I look among 16 crystals that contain arsenic for one with a Debye temperature of 231 K within 5 K, calculating each candidate in turn with PET-OMat-S+D3(BJ) in UPET 0.3.1.

I already have the mean atomic mass for every candidate, as listed here.

\begin{tabular}{lrr}
\hline
candidate & structure & mean atomic mass (u) \\
\hline
Al4AsP3 & R3m & 34 \\
Al3In2SbAs4 & R3m & 73 \\
AlGa2In2AsP4 & Cm & 59 \\
Al3In3As5P & P3m1 & 69 \\
GaIn4AsP4 & Cm & 73 \\
Ga4InAs4P & I-4 & 72 \\
Cd2AsP3 & C2 & 65 \\
Ga2In3Sb2As3 & R3m & 95 \\
GaAs & zinc blende & 72 \\
GaAlAs2 & P-4m2 & 62 \\
Al3Ga3As5P & P3m1 & 58 \\
Cs4CdAsP & R3m & 107 \\
Ga4InAs5 & I-4 & 77 \\
Mg3As2 & P-3m1 & 45 \\
GaIn5As5P & P3m1 & 87 \\
In4BSb3As2 & Cm & 99 \\
\hline
\end{tabular}

Among crystals that contain arsenic, those with a higher mean atomic mass have mostly shown a lower Debye temperature in earlier results. I relied on this when selecting candidates. For Mg3As2, the first candidate, I get 337 K. To bring the value down, I pick GaAs, with a higher mean atomic mass (72 u), and get 318 K. The result is too high. I move to a higher mean atomic mass and try Ga2In3Sb2As3 (95 u), which gives 227 K. With this result, the search is complete. This is the crystal I was after.